# Biaxial strain in the (0001) plane needed for a target band gap in AlIn3O6 (R3)

Goal: find the biaxial strain in the (0001) plane at which AlIn3O6 (R3) has a band gap of 1.87 eV, within 0.02 eV. We use RPBE calculations in SIESTA 5.4.2. The crystal structures were relaxed with LDA before these calculations. Values are available at -1.6, -0.8, 0, +0.8 and +1.6 %. Other settings have no entries.

The first run, at −1.6 %, gives 2.19 eV.
The first run used a setting at one end of the range. Its result was too high. Only settings on one side are left. The next run uses −0.8 % and gives 2.13 eV.
The direction is right, but the step was too small. A run at +0.8 % gives 1.97 eV.
A straight line through the last two runs reaches the target at about +1.80 %. The nearest available setting is +1.6 %. It gives 1.87 eV.
That is within the tolerance. In total the search took four runs.